### A search of crystals that contain cadmium for a prescribed band gap

The question is which of 9 crystals that contain cadmium has a band gap of 0.83 eV, within 0.08 eV. The band gap is calculated for one candidate at a time with LDA in GPAW. The geometries on which these values rest were obtained by relaxation with r2SCAN. The mean atomic mass of each candidate is already known and is listed in the following table.

```
candidate          mean atomic mass (u)
Mg5CdO6 (Cm)                       27.5
ZnGa4CdO8 (F-43m)                  41.8
Cd2TeS (P4/mmm)                    96.1
CdPbS2 (P-4m2)                     95.9
CaCdBi4O12 (Pm)                    65.6
ZnCdSn2As4 (I-4)                   89.4
CdPbTeSe (R3m)                    131.5
CdSnSb2 (I-42d)                   118.7
Zn3CdS4 (Pmm2)                     54.6
```

Earlier results for crystals that contain cadmium show that those with a higher mean atomic mass mostly have a smaller band gap. This guides the choice of the next candidate.

The search begins with ZnCdSn2As4. Its band gap is 0.00 eV.

Since the value is too low, the search moves to a lower mean atomic mass and takes CaCdBi4O12 (65.6 u), which yields 0.34 eV.

By a linear estimate, the target corresponds to a mean atomic mass of about 31.3 u. The candidate nearest to this, Mg5CdO6 at 27.5 u, yields 2.09 eV.

Joining the two most recent results by a straight line indicates a mean atomic mass of about 54.9 u. Among those left, Zn3CdS4 (54.6 u) lies nearest and gives 1.47 eV.

The four runs made did not yield the wanted crystal. Its mean atomic mass is expected to lie between 54.6 u and 65.6 u, an estimate based on the results so far and on the rule that directed the search. Every untried candidate lies outside this interval. The closest value obtained was 0.34 eV, for CaCdBi4O12.